Finding the pressure that gives Co2Ni2RuSi10 (R3m) a chosen mean nearest-neighbour distance

For Co2Ni2RuSi10 (R3m), the pressure is varied until the mean nearest-neighbour distance reaches 2.2823 Å within 0.0009 Å, with each run calculated by PBEsol in VASP. The choice is limited to 0, 1.5, 3 and 4.5 GPa, because runs were possible only at these settings.

A first run at 0 GPa results in 2.2996 Å. Up to this point the value was too high. It is known that pressure usually brings the atoms closer together, so the search moved to 1.5 GPa and obtained 2.2934 Å.

A linear estimate based on the last two runs points to about 4.2 GPa. We therefore run at 4.5 GPa, the closest available setting, and obtain 2.2819 Å. The difference from the target is within the tolerance, and the search was complete after three runs.

The runs described so far are summarised below in the order in which they were made.

| pressure (GPa) | mean nearest-neighbour distance (Å) |
|---|---|
| 0 | 2.2996 |
| 1.5 | 2.2934 |
| 4.5 | 2.2819 |